### Finding the pressure that gives FeNi (P4/mmm) a desired maximum zone-centre phonon frequency without LO shift

We ask at which pressure the maximum zone-centre phonon frequency without LO shift of FeNi (P4/mmm) reaches 297 cm⁻¹, within 2 cm⁻¹, and answer this with EAM calculations in LAMMPS. Runs are available at 0, 3, 6 and 9 GPa and at no other settings.

A first run at 3 GPa returns 311 cm⁻¹. This is too high. We needed a second point to see which direction helps and chose 9 GPa, which gives 336 cm⁻¹. Following a straight line through the two most recent runs, we expect the target around -0.4 GPa. At 0 GPa, the nearest available setting, we obtain 297 cm⁻¹. The result falls within the tolerance, so this setting is the one we keep.